Worked example: finding the pressure at which Ba2MgWO6 (Fm-3m) reaches a chosen isotopically pure lattice thermal conductivity at 300 K

In this exercise we ask at which pressure the isotopically pure lattice thermal conductivity at 300 K of Ba2MgWO6 (Fm-3m) reaches 8.0 W/(m K), within 0.2 W/(m K). We answer it with PBEsol calculations in Quantum ESPRESSO 7.5. The available settings are limited to 0, 2.5, 5 and 10 GPa.

As a starting point we take 0 GPa, which gives 6.4 W/(m K). We began at one end of the range and got a value below the target. The search can only continue in one direction now. Trying 5 GPa gives 8.0 W/(m K). That is close enough to the target of 8.0 W/(m K), and we can stop.